## Searching crystals of two elements for a given maximum zone-centre phonon frequency without LO shift

Of 11 crystals of two elements, one is sought whose maximum zone-centre phonon frequency without LO shift is 3187 cm⁻¹, within 100 cm⁻¹. Runs use HSE06+D3(BJ) in the unnamed code, one candidate after another. Each candidate has a known volume per atom from earlier calculations. They are as follows.

```
candidate  structure  volume per atom (Å³)
GaSe            C2/m                23.558
H5C7            P2_1                 9.550
V2O5          P2_1/m                11.127
HgSe          P3_221                24.904
NiO2       CdI2 type                 9.684
SO2             Aea2                18.112
TaO2       CdI2 type                12.057
GeO2       CdI2 type                10.632
SnS2            R-3m                21.784
SiO2       CdI2 type                 9.129
HC2           P2_1/c                 9.492
```

In earlier results for crystals of two elements, the maximum zone-centre phonon frequency without LO shift was mostly lower where the volume per atom was larger. This rule, limited to crystals of two elements, informs the selection.

The search starts with SnS2, whose maximum zone-centre phonon frequency without LO shift comes out at 377 cm⁻¹. Since the value is too low, HC2 is chosen for its smaller volume per atom of 9.492 Å³. Its result is 3226 cm⁻¹. This crystal is the one sought. The search is complete after two runs.